We searched 9 crystals of space group P-4m2 that contain nitrogen for a minimum direct gap of 2.86 eV within 0.08 eV, calculating one candidate at a time with PBE in Elk 10.4.9. The geometries come from an earlier PBEsol relaxation.

Each candidate with its known mean atomic mass:

```
candidate  mean atomic mass (u)
InBN2                        38
RbTiCuN2                     45
RbYCdN2                      63
KNaZrN2                      36
ScInN2                       47
ScGaN2                       36
GaAlN2                       31
YAlN2                        36
GaInN2                       53
```

For crystals of space group P-4m2 that contain nitrogen, earlier results mostly pair a higher mean atomic mass with a smaller minimum direct gap, and this guides the search. Starting with InBN2, the minimum direct gap comes out as 0.85 eV. Below the target, hence GaAlN2 next, whose mean atomic mass of 31 u is lower. Result: 2.85 eV. The target, 2.86 eV, is met within tolerance, so the search ends with this crystal after two runs.